Runs with PBE in the unnamed plane-wave code are used to find a crystal with a volume per atom of 30.87 Å³, within 0.80 Å³. There are 9 crystals of the ReO3 type to choose from, and they are calculated one at a time. The candidates and their known mean atomic mass are listed below.

| candidate | mean atomic mass (u) |
|---|---|
| Nb3Ag | 96.6 |
| Cu3N | 51.2 |
| In3Cu | 102.0 |
| WS3 | 70.0 |
| WSe3 | 105.2 |
| CoCl3 | 41.3 |
| WTe3 | 141.7 |
| CoH3 | 15.5 |
| W3Ge | 156.0 |

Within crystals of the ReO3 type, the volume per atom is mostly larger where the mean atomic mass is higher. This rule from earlier results directs the search.

A first calculation for CoH3 yields a volume per atom of 7.81 Å³. This result is too low. A crystal with a higher mean atomic mass is therefore next. This is WTe3, with a mean atomic mass of 141.7 u. It gives 38.70 Å³. The straight line through the last two results points to a mean atomic mass of about 109.7 u. The next candidate is WSe3, at 105.2 u. Its value is 30.18 Å³. This is within the tolerance. This crystal is the one sought.